This search covers 13 crystals of three elements, and the aim is a maximum zone-centre phonon frequency without LO shift of 779.48 cm⁻¹ within 20.00 cm⁻¹. Candidates are calculated one by one with PET-OMat-S in UPET. For each candidate, the mean nearest-neighbour distance is already known from earlier calculations:

| candidate | structure | mean nearest-neighbour distance (Å) |
|---|---|---|
| ZrHf7Si8 | Cmmm | 2.7066 |
| NiRu2Si6 | I4/mmm | 2.4088 |
| Co2NiMo | Pmm2 | 2.4657 |
| Ti2PdSi2 | P4/mbm | 2.4648 |
| Ti3NbN4 | I4/mmm | 2.1297 |
| Mg5Co9As7 | P-6 | 2.4066 |
| GaFe2Co | F-43m | 2.4683 |
| Na6GeS | P-6m2 | 2.9540 |
| TiSiC2 | P6_3mc | 1.9298 |
| CsCaF3 | cubic perovskite | 2.4808 |
| SiSnC2 | I-42d | 1.9806 |
| Ta2NbC3 | P-3m1 | 2.2302 |
| Fe2Co3Pd3 | P-4m2 | 2.5817 |

Earlier results for crystals of three elements show that those with a larger mean nearest-neighbour distance mostly have a lower maximum zone-centre phonon frequency without LO shift, and this guides the choice.

For NiRu2Si6, the first candidate, the maximum zone-centre phonon frequency without LO shift comes out as 335.23 cm⁻¹. Too low. Next comes SiSnC2, whose mean nearest-neighbour distance is smaller, at 1.9806 Å, and its result is 780.61 cm⁻¹. This crystal is the one the search was looking for, found after two runs.